We wish to know the biaxial strain in the (001) plane at which the minimum optical phonon frequency of Sr2TiO4 (I4/mmm) comes to 127 cm⁻¹, give or take 1 cm⁻¹. Calculations with PBEsol, carried out in VASP 6.6.1, will settle the question. Runs are available at -3, -2, -1 and 0 % only, so the answer must be sought among these settings.

The opening run is made at 0 %, and it returns 114 cm⁻¹.

With the first run made at a limit of the range and its value too low, settings on only one side are left for consideration. -1 % is selected next. The result is 119 cm⁻¹.

From a linear estimate, about -2.6 % should hit the target. The closest available setting is -3 %, and its result is 128 cm⁻¹.

This is within the tolerance, so the search stops here.